### Searching crystals that contain aluminium for a chosen maximum zone-centre phonon frequency without LO shift

The task: find, among 14 crystals that contain aluminium, a crystal whose maximum zone-centre phonon frequency without LO shift equals 600.78 cm⁻¹ to within 20.00 cm⁻¹. SevenNet-0 calculations in SevenNet handle one candidate at a time. The table below lists the known mean atomic mass of each candidate.

| candidate | structure | mean atomic mass (u) |
|---|---|---|
| Al2CoPt | Heusler | 77 |
| Sc6AlN7 | C2/m | 28 |
| Y2TiAlO6 | Fm-3m | 35 |
| LaSc2AlO6 | P-3m1 | 35 |
| Al4SbAs2P | R3m | 51 |
| AlInPd | half-Heusler | 83 |
| Al5Cu4Ag3 | Cmm2 | 59 |
| La2AlBiO6 | P4/mmm | 61 |
| LuScAl2O6 | R32 | 37 |
| LuAl3O6 | R3 | 35 |
| AlAgGe2O6 | R-3 | 38 |
| Al4Bi2SbP | P3m1 | 85 |
| Mg4ScAlO7 | P6_3/mmc | 22 |
| Al2PN | P3m1 | 25 |

Among crystals that contain aluminium, a higher mean atomic mass mostly goes with a lower maximum zone-centre phonon frequency without LO shift, according to earlier results. This guides our choice of candidates.

The search begins with Sc6AlN7 and obtains 669.26 cm⁻¹. Since the value is too high, we choose Y2TiAlO6, with a higher mean atomic mass of 35 u, and obtain 809.70 cm⁻¹. The rule of thumb fails for Y2TiAlO6: its result moves away from the target. The mean atomic mass is not all that counts, and the search continues. We need a higher mean atomic mass and take Al5Cu4Ag3, with 59 u. It returns 355.66 cm⁻¹. A linear estimate from the last two results suggests a mean atomic mass of roughly 46 u. The closest remaining candidate is Al4SbAs2P (51 u), which yields 416.43 cm⁻¹. The value lies below the target, so the next candidate has a lower mean atomic mass: LuScAl2O6 at 37 u, giving 746.67 cm⁻¹. A straight line through the last two results places the target at a mean atomic mass of about 43 u. Among the remaining candidates, AlAgGe2O6 comes nearest, with 38 u, and gives 611.33 cm⁻¹. The result satisfies the target 600.78 cm⁻¹, so the search ends here. It takes six runs.